This section searches for the biaxial strain in the (11-20) plane that gives Al2Ga2InN5 (R3m) a mean nearest-neighbour distance of 1.9385 Å, with a tolerance of 0.0010 Å. All runs use PET-OMat-S, as implemented in UPET. Calculations are available only at -2.4, -1.6, -0.8 and 0 %.

The first run, at 0 %, gives 1.9491 Å. It is known that stretching a crystal usually moves its atoms apart. With the value so far too high, the search moves to −1.6 %, which yields 1.9287 Å. The last two runs, joined by a straight line, point to about −0.83 %. At −0.8 %, the nearest available setting, the result is 1.9386 Å. At −0.8 %, with 1.9386 Å, the result lies within the tolerance, and the search ends after three runs.